We determine the biaxial strain in the (001) plane at which the strain normal to the plane of ThB6 (Pm-3m) reaches 0.13 % within 0.02 %, using r2SCAN calculations in the unnamed plane-wave code. Calculations are available only at the following settings: -1.6, -0.8, +0.8 and +1.6 %.

The search starts at -1.6 %, giving 0.23 %. The current value is too high. Since a crystal that is stretched in a plane usually gets thinner across it, the next run uses -0.8 % and gives 0.12 %. This agrees with the target within the tolerance. The search ends after two runs. Interpolation between runs gives exactly 0.13 % at about -0.873 %.